In this exercise we look among 12 crystals of space group P4/mmm for one with a shear modulus of 80.60 GPa, within 2.00 GPa. The shear modulus is calculated for one candidate at a time with CHGNet 0.3.0 in the chgnet package. Earlier calculations already give the mean nearest-neighbour distance for each candidate, as listed in the following table.

```
candidate  mean nearest-neighbour distance (Å)
LaHf2CuO6                                 2.20
BaSrHf2O6                                 2.25
Hf2CN                                     2.29
FeNi                                      2.49
Ba2VFeO6                                  2.12
CuSnPF                                    2.28
SrFeCO2                                   2.09
CrReO6                                    1.86
LiTiO2                                    1.99
SrTiFe2O6                                 2.03
Ba2VBiO6                                  2.19
WMoO6                                     1.92
```

The choice of candidates is guided by earlier results for crystals of space group P4/mmm, in which a larger mean nearest-neighbour distance mostly comes with a lower shear modulus. Our first choice is CuSnPF. Its shear modulus is 14.44 GPa. Because the value is below the target, we look for a smaller mean nearest-neighbour distance and take CrReO6 (1.86 Å). Its result is 80.24 GPa. With this result the search is over, because this crystal is the one being sought.